The goal is a band gap of 3.00 eV, with a tolerance of 0.20 eV, among 17 crystals that contain gallium. We work through them one by one with GLLB-SC calculations in GPAW. Just so it's clear, the relaxation of the structures was done earlier, with PBE.

The mean atomic mass of every candidate is known in advance, so here it is.

| candidate | structure | mean atomic mass (u) |
|---|---|---|
| AlGaIn2As4 | Fmm2 | 78.25 |
| GaN | R-3m | 41.87 |
| AlGaAu2S4 | I-4 | 77.36 |
| AlGa2As3 | Imm2 | 65.20 |
| GaN | zinc blende | 41.87 |
| Al5GaN6 | Cm | 24.06 |
| GaAlN2 | P-6m2 | 31.18 |
| ScGa2InN4 | Pm | 44.41 |
| MgAlGaO4 | Imma | 26.43 |
| AlGa2InP4 | Pm | 50.64 |
| Ga2CS | R3m | 45.88 |
| Ga2TeS2 | I4_1md | 66.23 |
| GaCuPCl | I2_12_12_1 | 49.92 |
| YSc2Al2GaN6 | C2 | 32.21 |
| Al2Ga3BN6 | P3m1 | 29.83 |
| GaInAsP | Cm | 72.61 |
| GaInN2 | P3m1 | 53.14 |

We can lean on what is known for crystals that contain gallium. There, those with a higher mean atomic mass have mostly shown a smaller band gap, and this guides the choice.

1. Let's begin with ScGa2InN4. Its band gap is 2.61 eV.
2. We're under the target, so the next candidate should have a lower mean atomic mass. GaN (R-3m) has 41.87 u, and it comes out at 1.59 eV.
3. The rule of thumb doesn't hold for GaN (R-3m): the result got further from the target, so other things matter besides the mean atomic mass. Since that's too low, we look for a lower mean atomic mass. For MgAlGaO4 the mean atomic mass is 26.43 u, and the result is 6.63 eV.
4. The result is above the target, so we pick a crystal with a higher mean atomic mass, namely GaAlN2 at 31.18 u, and get 2.85 eV.

Since the result is within the tolerance of the target value, this is the crystal we wanted.